### A screen of crystals that contain tantalum by density of states near the Fermi level

Which of 9 crystals that contain tantalum has a density of states near the Fermi level of 0.474 states/eV per atom, within 0.040 states/eV per atom? The density of states near the Fermi level is calculated with rSCAN in Quantum ESPRESSO 7.5, one candidate at a time. The crystal structures were relaxed beforehand with PBE, a different method from the one used for the values here.

For all candidates the mean atomic mass is known beforehand. The table below gives it.

| candidate | structure | mean atomic mass (u) |
|---|---|---|
| TaNb4CN4 | P3m1 | 62.06 |
| TaC | P3m1 | 96.48 |
| TaCr4CN4 | P3m1 | 45.70 |
| Ta2NbVSi4 | Pmmm | 77.26 |
| TaSi | Cmmm | 104.52 |
| TaAgRu2 | Heusler | 122.74 |
| Ta2NbSi6 | C222 | 69.26 |
| TaNbN2 | P3m1 | 75.47 |
| TiTa | Cmmm | 114.41 |

To choose among the candidates, we use what earlier results for crystals that contain tantalum show: a higher mean atomic mass mostly comes with a higher density of states near the Fermi level.

1. For TaAgRu2, the first candidate, the calculated density of states near the Fermi level is 1.363 states/eV per atom.
2. Since the result lies above the target, we turn to a crystal with a lower mean atomic mass. This is TaNbN2, at 75.47 u, and it gives 0.242 states/eV per atom.
3. Joining the last two results by a straight line, the target falls at a mean atomic mass of roughly 85.25 u. Among those left, Ta2NbVSi4 with 77.26 u is nearest, and its result is 0.487 states/eV per atom.

The search ends with this crystal, after three runs.